Using GPAW with LDA, I determine at which number of layers the minimum direct gap of HfS2 (CdI2 type) is 1.819 eV, to within 0.010 eV. The set of settings I can compute is fixed to 1, 2, 3 and 5 layers, and no other setting can be checked.

My first calculation is at 1 layer, with a result of 1.869 eV.

I began at the extreme setting of the range. That result was above the target, which leaves only the settings on one side. With 3 layers I get 1.736 eV.

With the target between the values at 1 layer and 3 layers, the next run is at 2 layers. It yields 1.823 eV.

With this the target is met, and I close the search after three runs.